The question is which of 9 crystals of space group Imma has a Young's modulus of 327 GPa, within 6 GPa. I calculated the Young's modulus with MACE-MPA-0+D3(BJ) in MACE, one candidate at a time.

For each candidate, the mean nearest-neighbour distance is already available from earlier calculations:

```
candidate  mean nearest-neighbour distance (Å)
KNbWO6                                    2.05
Si2PbN4                                   1.89
MgScGaO4                                  2.01
ScZnAlO4                                  1.97
ZnAlInO4                                  1.98
ZnAlGaO4                                  1.94
ZrSnS4                                    2.57
GaInCdO4                                  2.07
Ca3SiS                                    2.73
```

Earlier results for crystals of space group Imma show that a larger mean nearest-neighbour distance mostly goes with a lower Young's modulus, so that's a useful guide for picking the next candidate. I started with ZnAlInO4, which gives 195 GPa. That's too low, so next is a crystal with a smaller mean nearest-neighbour distance: Si2PbN4, at 1.89 Å. It gives 325 GPa. This one meets the target of 327 GPa, so the search ends here after two runs.